Selecting one of the crystals of the Cu3Au type by its Fermi velocity

PBEsol calculations in GPAW 26.7.0 are run on 12 crystals of the Cu3Au type, one at a time, until one shows a Fermi velocity of 3.1 ×10⁵ m/s within 0.4 ×10⁵ m/s. The mean nearest-neighbour distance of every candidate is known from earlier calculations and listed below.

| candidate | mean nearest-neighbour distance (Å) |
|---|---|
| MgGa3 | 2.9389 |
| In3Cu | 3.0969 |
| AlNi3 | 2.4914 |
| AgMo3 | 2.7898 |
| Co3Ir | 2.5170 |
| Mg3Ni | 2.8973 |
| Nb3Sn | 2.9485 |
| ZnAg3 | 2.8277 |
| Mg3Bi | 3.2230 |
| InCd3 | 3.1316 |
| LuGa3 | 2.9301 |
| LuAl3 | 2.9354 |

Earlier results for crystals of the Cu3Au type show that those with a larger mean nearest-neighbour distance mostly have a higher Fermi velocity. This guides the choice. The first candidate is ZnAg3, with a Fermi velocity of 12.2 ×10⁵ m/s. To bring the value down, the next choice has a smaller mean nearest-neighbour distance: AlNi3, with 2.4914 Å, giving 2.4 ×10⁵ m/s. Drawing a straight line through the last two points gives a mean nearest-neighbour distance of about 2.5154 Å for the target. Co3Ir, with 2.5170 Å, is the nearest remaining candidate and gives 2.9 ×10⁵ m/s. This is the crystal the search was looking for. It took three runs.